Using VASP 6.6.1 with PBEsol, we search for the pressure at which the lattice parameter a of Ga2TeS (P4/mmm) equals 3.90 Å within 0.01 Å. Calculations are possible at 0, 1, 2 and 4 GPa, but not at any setting in between.

A first run at 2 GPa yields 3.88 Å. Our value is too low. It is known that pressure usually shortens the lattice parameters, so the search continues with 1 GPa. This gives 3.90 Å. This is within the tolerance, so the search stops here.